We have 11 crystals of three elements and want one whose density is 6.982 g/cm³, give or take 0.200 g/cm³. We calculate the density for one candidate after another with PBE+D3(BJ) in GPAW.

The table gives the mean atomic mass of each candidate, which we know from the start:

\begin{tabular}{lrr}
\hline
candidate & structure & mean atomic mass (u) \\
\hline
AlBiO3 & P4mm & 56.79 \\
SnTeS & P6\_3mc & 92.79 \\
Ta2Se3S & Cm & 105.15 \\
Pt3Se5S & R3 & 112.46 \\
ZrWS4 & P-6m2 & 67.22 \\
LiCuBr2 & P-4m2 & 57.57 \\
ScAlCl6 & R3 & 35.58 \\
MoTeS & P6\_3mc & 85.20 \\
ZrHfSe6 & Pm & 92.94 \\
NbMoS4 & Pmma & 52.85 \\
HfPtSe4 & P2/m & 114.91 \\
\hline
\end{tabular}

Here the mean atomic mass helps us. For crystals of three elements, earlier results show that a higher mean atomic mass mostly means a higher density, so we pick candidates accordingly. We try Pt3Se5S first and find 9.648 g/cm³. That lands too high. We choose MoTeS, which has a lower mean atomic mass of 85.20 u, and get 7.014 g/cm³. That is the one we want, so we stop the search after two runs.